Selection of a crystal with a given density from a set of crystals of space group R3c that contain oxygen

The task is to identify which of 8 crystals of space group R3c that contain oxygen has a density of 4.61 g/cm³ within 0.10 g/cm³. Candidates are calculated one after another with PW91, using SIESTA 5.4.2.

The following table gives the known mean atomic mass of each candidate.

\begin{tabular}{lr}
\hline
candidate & mean atomic mass (u) \\
\hline
AlGaO3 & 28.94 \\
ScAlO3 & 23.99 \\
LiTaO3 & 47.18 \\
YScO3 & 36.37 \\
AlBiO3 & 56.79 \\
ScInO3 & 41.55 \\
GaInO3 & 46.51 \\
LiNbO3 & 29.57 \\
\hline
\end{tabular}

Earlier results for crystals of space group R3c that contain oxygen show that those with a higher mean atomic mass mostly have a higher density. This was used to guide the choice of candidates.

The calculation for ScInO3, chosen as the first candidate, gives 5.44 g/cm³. This result is too high, so a crystal with a lower mean atomic mass is taken next: YScO3, with a mean atomic mass of 36.37 u. It gives 4.63 g/cm³. As this value lies within the tolerance of the target, the search among the crystals was concluded with this candidate.